Calculations with PBEsol, performed in VASP 6.6.1 for one candidate at a time, are used to find which of 9 crystals of three elements has an effective electron mass of 0.08 mₑ to within 0.01 mₑ.

The candidates and their band gap, as known from earlier calculations, are given in the table below.

```
candidate        band gap (eV)
Al4GaP5 (R3m)              1.4
ZnSnO3 (R32)               1.1
Zn2SeS (P-4m2)             1.5
K6ICl5 (Cmmm)              4.5
Al3Sb2P (I-4m2)            0.8
NaLiS (P4/nmm)             3.1
ScInN2 (Pmn2_1)            1.5
Cd3HgS4 (Cm)               0.6
NaSbTe2 (R-3m)             0.7
```

The choice of candidates is guided by earlier results for crystals of three elements, in which a larger band gap mostly accompanies a larger effective electron mass.

Starting with Zn2SeS, one obtains an effective electron mass of 0.13 mₑ. As the result exceeds the target, the next candidate should have a smaller band gap. Al3Sb2P, at 0.8 eV, is chosen and yields 0.18 mₑ. The result for Al3Sb2P moved away from the target, contrary to the rule of thumb. The band gap is evidently not the only factor, and the search continues. Since the result is too high, the search moves to a smaller band gap. The candidate Cd3HgS4, whose band gap is 0.6 eV, gives 0.08 mₑ. This result matches the target within the tolerance, so the crystal is the one being looked for. The search required three runs.